The question is which of 10 aluminium-doped crystals that contain nitrogen has a maximum gap near the Fermi level of 1.01 eV, within 0.10 eV. I calculate the maximum gap near the Fermi level with r2SCAN in VASP, one candidate at a time.

From earlier calculations I already have the change in volume per atom of every candidate. They are listed here.

\begin{tabular}{lrrr}
\hline
candidate & crystal structure & defect & change in volume (\%) \\
\hline
Ge3Sn3N8 & R-3m & Al-doped, cell of 28 atoms & -2.70 \\
YGa2N3 & P3m1 & Al-doped, cell of 24 atoms & -0.76 \\
Sc2InN3 & I4/mmm & Al-doped, cell of 30 atoms & -1.57 \\
Zr3Ge3N8 & C2 & Al-doped, cell of 28 atoms & 0.32 \\
ScN & zinc blende & Al-doped, cell of 32 atoms & -1.97 \\
SiGe2Sn3N8 & Imm2 & Al-doped, cell of 28 atoms & -0.37 \\
BN & zinc blende & Al-doped, cell of 54 atoms & 2.68 \\
Sn3N4 & P6\_3/m & Al-doped, cell of 28 atoms & -2.17 \\
HfGe5N8 & I-4 & Al-doped, cell of 28 atoms & 0.17 \\
SiN2 & Pa-3 & Al-doped, cell of 24 atoms & 1.86 \\
\hline
\end{tabular}

Among aluminium-doped crystals that contain nitrogen, a larger change in volume per atom has mostly gone with a larger maximum gap near the Fermi level in earlier results, so I chose the next candidate on that basis.

For Al-doped HfGe5N8, the first candidate, I get 2.22 eV. Above the target, so next comes Al-doped Sc2InN3, whose change in volume per atom is smaller at −1.57 %. It gives 1.07 eV. This crystal meets the criterion, so I stopped after two runs.